# Adjusting biaxial strain in the (0001) plane to reach a chosen in-plane stress in AlAgS2 (P3m1)

This search looks for the biaxial strain in the (0001) plane at which AlAgS2 (P3m1) reaches an in-plane stress of −2.230 GPa, within 0.500 GPa. I ran the calculations with PET-MAD-S 1.6 in UPET. In this setup, runs are possible only at -3, -1.5, +1.5 and +3 %.

Starting point: +1.5 %, result 2.187 GPa. The last value was too high. Because more stretching needs more tensile stress, I chose −1.5 % for the next run, and it gave −2.493 GPa. The result lies within the tolerance of the target, so no further runs are needed. By interpolation between the runs, the value would equal −2.230 GPa at about −1.33 %.